**Looking among crystals of space group P3m1 for one with a given band gap**

Which of these 11 crystals of space group P3m1 has a band gap of 0.61 eV, give or take 0.03 eV? One candidate at a time, PBE calculations in ABINIT 10.8.3 answer that. Before these runs, all structures were relaxed with rev-vdW-DF2. Below is the mean atomic mass of each candidate, which is known in advance.

| candidate | mean atomic mass (u) |
|---|---|
| YGe2SbTe5 | 110.4 |
| Si3GePb2C4 | 61.9 |
| Sb4NCl | 89.4 |
| TiWSe2S2 | 75.6 |
| LaGe2SbTe5 | 116.0 |
| W2Se3S | 106.1 |
| WMoTeSe3 | 107.4 |
| Al4In2PN5 | 36.5 |
| Al4In2AsN5 | 40.2 |
| Mo2Te3Se | 108.9 |
| ScGe2SbTe5 | 105.6 |

Among crystals of space group P3m1, a higher mean atomic mass mostly goes with a larger band gap, at least in earlier results. That is a useful guide here.

Starting with Si3GePb2C4, the result is 0.00 eV. Since the result is below the target, I picked YGe2SbTe5, with a higher mean atomic mass of 110.4 u, and got 0.49 eV. Too low. Moving to a higher mean atomic mass, the next candidate is LaGe2SbTe5 at 116.0 u, giving 0.60 eV. This crystal matches 0.61 eV within tolerance, which ends the search.